# Searching crystals that contain magnesium for a target band gap

Using RPBE in GPAW 26.7.0, we calculate the band gap of candidates from a set of 8 crystals that contain magnesium, one at a time, until one lies within 0.1 eV of 3.4 eV. The geometries come from an earlier relaxation with LDA. Before starting, here is the mean atomic mass of every candidate, taken as known.

```
candidate,mean atomic mass (u)
Mg2TiGeO6 (R3),27
MgZn2CdO4 (Pmm2),41
MgSn2O4 (Imma),47
MgGe2O4 (Imma),33
MgGeO3 (R-3),29
MgMn2BiSb (P3m1),93
MgZn2O3 (Imm2),34
MgZn2Se3 (Imm2),65
```

We can use a trend from earlier results here. For crystals that contain magnesium, those with a higher mean atomic mass mostly have a smaller band gap.

For MgSn2O4, the first crystal we try, the result is 0.8 eV. Since the result is too low, the next candidate should have a lower mean atomic mass. We take Mg2TiGeO6 (27 u) and get 3.4 eV. Its value is close enough to 3.4 eV, which makes it the crystal we wanted. The search took two runs.